## Finding the biaxial strain in the (111) plane at which CuPd (CsCl type) reaches a target volume per atom

We want a volume per atom of 12.990 Å³ for CuPd (CsCl type), within 0.020 Å³. The setting to change is the biaxial strain in the (111) plane. All runs are SCAN calculations in VASP 6.6.1. The available settings are -1.5, -1, -0.5 and 0 %. Runs at any other setting are not possible.

We start at -1.5 %. The result is 12.829 Å³. From physics we know that stretching a crystal usually gives it more volume. The current value is too low, so we move to -1 %. The result is 12.891 Å³. A linear estimate puts the target at about -0.20 %. We choose the nearest setting, 0 %. The run gives 13.036 Å³. Fit a straight line to the last two points. It predicts the target at about -0.32 %. So we try -0.5 %, which gives 12.960 Å³. The search ends without a match. The settings -0.5 % and 0 % are next to each other, and 12.990 Å³ lies between their results. Both miss the tolerance. -0.5 % comes closest, at 12.960 Å³. Linear interpolation between the two gives about -0.30 %.